Searching boron vacancies for a given defect formation energy

Which of 9 boron vacancies has a defect formation energy of 0.92 eV, within 0.20 eV? We calculate the defect formation energy with PBE in VASP, one candidate at a time.

The table below lists the outward shift of the neighbours for every candidate, taken from earlier calculations.

```
candidate,crystal structure,defect,mean outward shift of neighbours (Å)
B8PN7,Cm,"B vacancy (site 3 of 8), cell of 47 atoms",0.179
Ni23B6,Fm-3m,"B vacancy, cell of 28 atoms",-0.010
LiBC,P6_3/mmc,"B vacancy, cell of 53 atoms",0.170
Na3BN2,P2_1/c,"B vacancy, cell of 23 atoms",-0.802
VB2,P6/mmm,"B vacancy, cell of 23 atoms",-0.040
KBe2BO3F2,R32,"B vacancy, cell of 35 atoms",0.103
OsB2,Pmmn,"B vacancy, cell of 23 atoms",-0.072
CoNiB2,Amm2,"B vacancy (site 1 of 2), cell of 23 atoms",-0.034
WB2,P6_3/mmc,"B vacancy (site 2 of 3), cell of 47 atoms",-0.053
```

The choice of candidates draws on earlier results for boron vacancies: within this group, a higher defect formation energy mostly accompanies a larger outward shift of the neighbours. The first candidate is the B vacancy in B8PN7, and its defect formation energy comes out as 5.18 eV. The value lies above the target. We therefore choose the B vacancy in OsB2, with a smaller outward shift of the neighbours of −0.072 Å, and obtain 0.90 eV. This is the crystal the search looks for, and the search ends after two runs.